### Exercise: screening crystals of three elements for a target band gap

There are 13 candidates, all of them crystals of three elements. We want one with a band gap of 0.77 eV, accurate to 0.09 eV. The calculations use LDA, run in SIESTA. Before these calculations, all structures had been relaxed with r2SCAN.

The following table lists the mean atomic mass of each candidate, which is known beforehand.

```
candidate	structure	mean atomic mass (u)
Au3BiSe4	C2/m	139
Li2SnO3	Cmc2_1	30
TaNb3C4	Pm-3m	63
Zn2SiO4	Pbam	32
Ge2SnO6	C2/c	40
Pt6SiGe2	P-6	149
Ga3InP4	P-4m2	56
B2SbAs	Pmm2	55
TaW2Mo2	C2/m	148
In6As5N	P31m	90
AlGa2Sb3	Pm	89
CdGeP2	I-42d	62
Zr4CrN5	I4/m	49
```

Earlier results for crystals of three elements show a trend. Those with a higher mean atomic mass mostly have a smaller band gap. We use this to guide the choice.

1. We start with Zn2SiO4. The calculation gives 2.60 eV.
2. That value is too high. A higher mean atomic mass should help, so we try In6As5N (90 u). The result is 0.00 eV.
3. A straight line through the last two results puts the target at a mean atomic mass of about 73 u. Of the remaining crystals, TaNb3C4 comes nearest, with 63 u. It gives 0.00 eV.
4. The last result lies below the target. We pick Ge2SnO6, since its mean atomic mass of 40 u is lower. Its result is 2.10 eV.
5. The linear estimate gives a mean atomic mass of 55 u. The best match left is B2SbAs, at 55 u. The calculation gives 0.81 eV.

The tolerance is met. We have found the crystal after five runs.